Goal: among 10 crystals of space group R-3m that contain fluorine, one with a volume per atom of 21.3 Å³, within 0.3 Å³. Candidates run one by one with MACE-MPA-0 in MACE.

Each candidate with its known mean atomic mass:

```
candidate  mean atomic mass (u)
LuYSe2F2                  76.64
NaHF2                     15.50
LiAgF2                    38.20
K4CrPtF12                 35.08
Cs2IF                    102.93
SrCdF4                    46.00
LaOF                      57.97
KLuF4                     48.34
SrPbF4                    61.80
BaGeF6                    40.49
```

For crystals of space group R-3m that contain fluorine, earlier results link a higher mean atomic mass mostly to a larger volume per atom, which guides the next choice.

Beginning with LaOF, the result is 16.1 Å³. The value lies below the target, and a candidate with a higher mean atomic mass is taken: LuYSe2F2 (76.64 u), which gives 21.4 Å³. It is within tolerance, so this is the crystal sought.